Target mean nearest-neighbour distance of Ce2YScO6 (P3m1): scan over pressure

The aim was to find the pressure at which the mean nearest-neighbour distance of Ce2YScO6 (P3m1) reached 2.252 Å, within 0.001 Å. This was answered with CHGNet 0.3.0 calculations in the chgnet package. No runs were possible between or beyond the listed settings, which were 0, 2, 4, 6 and 8 GPa.

The run at 0 GPa came first and gave 2.264 Å.

Because pressure usually brings the atoms closer together and the value so far was too high, the setting 2 GPa was tried next. It gave 2.257 Å.

The last two runs, joined by a straight line, met the target near 3.4 GPa. The next run used 4 GPa, as near as was available, and gave 2.251 Å.

This was close enough to 2.252 Å, and the search was closed after three runs.